### On the pressure at which Al2Co (P-3m1) attains a set mean nearest-neighbour distance

The search concerns Al2Co (P-3m1): which pressure gives a mean nearest-neighbour distance of 2.3769 Å, within 0.0010 Å? It is carried out with LDA in GPAW 26.7.0. Calculations are possible at 0, 2, 4 and 8 GPa and at no other setting.

A first run at 0 GPa gives 2.4034 Å.

The value so far is too high. Since pressure usually brings the atoms closer together, 4 GPa was run next. It gave 2.3896 Å.

A straight line through the two latest results meets the target at about 7.7 GPa. The setting 8 GPa is taken as nearest and gives 2.3770 Å.

The target of 2.3769 Å is met within the tolerance. The search is complete after three runs.